Which of 9 crystals of space group P3m1 has an effective hole mass of 0.77 mₑ, within 0.03 mₑ? The candidates are calculated one by one with LDA in FLEUR. Prior to these calculations, all structures were relaxed with PBE+D3(BJ).

The table below gives, for each candidate, the band gap from earlier calculations.

```
candidate   band gap (eV)
Hf2Sn2SeS7          0.350
Mg2IBr3             2.725
YAlO3               2.766
Sn3Se5S             0.321
In4SeS3             0.424
Ga3InSe2S2          0.699
ZrPI                1.320
CuSbPCl             0.386
GaInS2              0.709
```

Within crystals of space group P3m1, earlier results show a larger effective hole mass mostly accompanying a larger band gap, which guides the selection. Starting with In4SeS3, the calculation gives an effective hole mass of 0.15 mₑ. The result lies below the target. Moving to a larger band gap, the next candidate is Mg2IBr3, at 2.725 eV, and it gives 0.56 mₑ. This is too low, so a crystal with a larger band gap is taken next: YAlO3, whose band gap is 2.766 eV. It gives 1.30 mₑ. The search ends here without a match. Taken together with the guiding rule, the results so far place the band gap of the wanted crystal between 2.725 eV and 2.766 eV, yet none of the untried candidates falls in this interval. The closest result, obtained after three runs, was that of Mg2IBr3, at 0.56 mₑ.